**Dependence of the mean nearest-neighbour distance of CdSe (zinc blende) on thickness of a film with (110) faces**

This search addresses the thickness of a film with (110) faces at which CdSe (zinc blende) attains a mean nearest-neighbour distance of 2.5913 Å (tolerance 0.0020 Å), using VASP 6.6.1 at the PBEsol level. Calculations were restricted to 4.3, 8.6, 12.9 and 17.2 Å.

An initial run at 4.3 Å yields 2.5640 Å. The value from the first run at an extreme setting was found to be too low, which left settings on one side only. 12.9 Å was taken next and gave 2.6002 Å.

A setting between 4.3 Å and 12.9 Å, where the target is bracketed, is tried next: at 8.6 Å, 2.5901 Å is obtained. The target of 2.5913 Å is thus met within the tolerance, and no further runs were required.